Candidates: 10 crystals that contain lithium. Target mean nearest-neighbour distance 2.679 Å ± 0.030 Å. One calculation per candidate, PBEsol, VASP 6.6.1. Mean atomic mass of each candidate, already known:

```
candidate	structure	mean atomic mass (u)
LiMgHBr2	P2/m	38
Cs2KLiCl4	P4mm	57
LiAl2Rh	Heusler	41
LiTlGe	P6_3mc	95
KNaLi6Pb2O8	P1	36
LiAg2Si	Heusler	63
LiTa2InN4	I-4m2	67
LiLaO2	P6_3/mmc	44
NaLi2Te3	P-62m	70
LiTlCuAu	F-43m	118
```

The choice of candidates relies on earlier results for crystals that contain lithium, in which a higher mean atomic mass has mostly come with a larger mean nearest-neighbour distance.

The first candidate, LiMgHBr2, gives 2.326 Å. This is too low, so the next candidate has a higher mean atomic mass: LiAg2Si, with 63 u. It gives 2.673 Å. This crystal fits. No further candidates checked.